### Searching crystals that contain antimony for a given Young's modulus

The question is which of 12 crystals that contain antimony reaches a Young's modulus of 55.40 GPa, give or take 2.00 GPa. Each candidate gets its own PET-OMat-S+D3(BJ) calculation in UPET 0.3.1. Earlier calculations give us the mean nearest-neighbour distance for each candidate, listed here:

| candidate | structure | mean nearest-neighbour distance (Å) |
|---|---|---|
| ScSb3Te3Se3 | R3m | 2.88 |
| Al3SbAsP | Cm | 2.44 |
| CsMgSb | P4/nmm | 3.21 |
| Ga12BiSb2As3P6 | P1 | 2.41 |
| Ga2In2Sb2AsP | Pm | 2.51 |
| Ga5Sb4As | I-4 | 2.56 |
| BiSb3Te4S2 | R3m | 2.91 |
| InSb3Te3Se3 | R3m | 2.91 |
| Bi3SbTe5Se | Pm | 3.01 |
| Al5GaSb2As4 | P1 | 2.49 |
| Sb4Te3Se3 | Pm | 2.78 |
| Ga5InSb6 | P3m1 | 2.67 |

Earlier results for crystals that contain antimony show that those with a larger mean nearest-neighbour distance mostly have a lower Young's modulus. We can use that to guide the choice. Our first calculation is for Al5GaSb2As4, and it gives 90.28 GPa. Too high. Next is ScSb3Te3Se3, whose mean nearest-neighbour distance is larger at 2.88 Å, and it gives 54.85 GPa. That matches the target of 55.40 GPa within the tolerance, so this crystal is the one we wanted.